Which of 14 crystals of three elements has a transverse speed of sound of 3.109 km/s, within 0.100 km/s? We answer this by calculating the transverse speed of sound with PET-OMat-S in UPET, one candidate after the other. We start from the mean nearest-neighbour distance of the candidates, taken from earlier calculations and collected in the table below.

| candidate | structure | mean nearest-neighbour distance (Å) |
|---|---|---|
| BaSrGe | half-Heusler | 3.4175 |
| Ag12SnSb3 | Fmm2 | 2.9813 |
| InPt5Pb | P4/mmm | 2.8404 |
| VCr3C4 | Pmmm | 2.0379 |
| SrEu3O4 | Pm-3m | 2.5571 |
| YGaSb2 | C222_1 | 2.8994 |
| CoMoSi | half-Heusler | 2.4015 |
| MgGeN2 | P3m1 | 1.8927 |
| Si3Ge4Sn3 | R3m | 2.5338 |
| Hg5SeS4 | I-4m2 | 2.6121 |
| SrSbH | R3m | 2.1539 |
| NiAuSn8 | C222 | 2.7631 |
| Fe2CoPd | Pmma | 2.4754 |
| Zr4Pt7Ge6 | Im-3m | 2.6961 |

To choose the next candidate, the workflow relies on earlier results for crystals of three elements: in these, a larger mean nearest-neighbour distance mostly comes with a lower transverse speed of sound.

1. The first candidate is Hg5SeS4, and its transverse speed of sound comes out as 1.512 km/s.
2. The result is below the target. We move to a crystal with a smaller mean nearest-neighbour distance, VCr3C4 at 2.0379 Å, and obtain 5.441 km/s.
3. From a straight line through the last two points, the target should lie near a mean nearest-neighbour distance of 2.3787 Å. Among the remaining candidates, CoMoSi (2.4015 Å) is closest, and it yields 3.050 km/s.

Its result is within the tolerance, so the search stops here with this crystal as the answer.